Which biaxial strain in the (10-10) plane gives Sn4SeS7 (R3m) the wanted minimum direct gap

Here is how I found the biaxial strain in the (10-10) plane at which Sn4SeS7 (R3m) has a minimum direct gap of 1.48 eV, to within 0.01 eV. All runs were done with HSE06@PBE in GPAW 26.7.0. I should add that the structures used here had already been relaxed with LDA. I should add that I can only run the calculations at -2.4, -1.6, -0.8 and 0 % and at nothing in between.

I started at 0 % and got 1.66 eV. With the first run at the very end of the range and its value too high, there was just one direction left to go. −1.6 % came next and gave 1.51 eV. The change was in the right direction, only too small, so I moved further to −2.4 %. That gave 1.44 eV. No setting reached the target in the end. −2.4 % and −1.6 % are neighbours among the available settings, and 1.48 eV lies between their results, yet neither result falls within the tolerance. The closer of the two is −1.6 %, with 1.51 eV, and a straight line between them reaches the target at about −1.94 %.